At what biaxial strain in the (0001) plane does the band gap of ZnSnO3 (R32) reach 1.167 eV, to within 0.010 eV? This question is addressed here by calculations with PBEsol in VASP 6.6.1. The set of settings at which calculations were possible is limited to -2, -1, 0, +1 and +2 %.

The search begins at +1 %, where the value obtained is 1.022 eV. As the value is too low and the direction of change is not yet known, a further calculation is performed at -1 %. It gives 1.126 eV. Drawing a straight line through the two most recent results suggests about -1.8 %. The run is therefore made at -2 %, the nearest available setting, and yields 1.163 eV. This lies within the tolerance around the target of 1.167 eV, and the search ends after three runs.